Progress on adjusting pressure to bring the band gap of SiGeO4 (P-3m1) to a target value

We want to find the pressure at which the band gap of SiGeO4 (P-3m1) comes to 3.84 eV, to within 0.02 eV, using PBE calculations in VASP 6.6.1. We can run the calculation at 0, 2, 4 and 6 GPa, but not at settings between these values.

The search begins at 0 GPa, with a result of 3.66 eV.

The first run already used the setting at the end of the range, and its value came out too low. Only settings on one side remain, so the next run used 2 GPa, which gave 3.83 eV. This result is inside the tolerance, so the search is complete.